Finding the biaxial strain in the (001) plane that gives In2Ag (I4/mcm) the wanted mean nearest-neighbour distance

This search looks for the biaxial strain in the (001) plane that gives In2Ag (I4/mcm) a mean nearest-neighbour distance of 2.8945 Å, within 0.0006 Å. All runs use PBEsol in the unnamed plane-wave code. Runs can only be done at the following settings: -1, -0.5, 0, +0.5 and +1 %.

The first run, at -0.5 %, gives 2.8883 Å. So far the result is too low. The physics helps here: stretching a crystal usually moves its atoms apart. Following that, we go to 0 %, which gives 2.8917 Å. A linear estimate from the last two runs gives about +0.41 %. The nearest setting we can use is +0.5 %, and it gives 2.8946 Å. With 2.8946 Å at +0.5 %, we are within range of 2.8945 Å. The search needed three runs.